For Na2Be3S4 (P-6m2), the biaxial strain in the (0001) plane is sought at which the density comes to 1.796 g/cm³, within 0.005 g/cm³. Each run is a calculation with PBEsol in VASP. The set of settings at which calculations were possible is limited to -1.2, 0, +1.2 and +2.4 %.

The first calculation, at 0 %, gives 1.866 g/cm³. Given that the present result is too high, and given that stretching a crystal usually lowers its density, the appropriate next setting is +2.4 %. It gives 1.799 g/cm³. With this result inside the tolerance, the search is complete after two runs.